The question is at which pressure the width of the top valence band of CdSe (zinc blende) reaches 2.29 eV, within 0.02 eV. It is answered by calculations with r2SCAN in the unnamed plane-wave code. At settings other than -2, -1, 0, 0.3, 0.7, 1.5, 3, 5, 7.5 and 10 GPa, no runs could be done.

The search begins at 0 GPa, where the result is 2.13 eV. As the value is too low and its dependence on the setting is not yet known, a second calculation is performed at -1 GPa. It yields 2.04 eV. By a linear estimate based on the last two runs, the target lies at about 1.78 GPa. The next run is therefore at 1.5 GPa, with the result 2.24 eV. Since the result moved toward the target without reaching it, the next run is made further on, at 3 GPa. It yields 2.35 eV. The settings 1.5 GPa and 3 GPa are adjacent, and the target of 2.29 eV lies between their results, but neither result falls within the tolerance. The closer of the two is 1.5 GPa, with 2.24 eV. Linear interpolation between them reaches the target at about 2.18 GPa.